# Tuning the lattice parameter a of Na (bcc) through the share of Na replaced by Li

The aim of this part of the work was to locate the share of Na replaced by Li for which the lattice parameter a of Na (bcc) equals 3.47 Å within a tolerance of 0.04 Å. The calculations were carried out with r2SCAN in GPAW 26.7.0. Since runs are possible only at 0, 37.5, 87.5 and 100 %, the answer is restricted to these values.

The first calculation, at 0 %, gives 4.23 Å.

With the first run at the edge of the range giving too high a value, the search could continue in one direction only, and the run at 37.5 % then gave 3.98 Å.

Although the change went the right way, it was too small, and the next calculation was therefore made further on, at 87.5 %. It yields 3.59 Å.

The direction of the last step was correct, but its size was insufficient. A run further along, at 100 %, gives 3.49 Å.

This value lies within the tolerance, so the search was complete after four runs.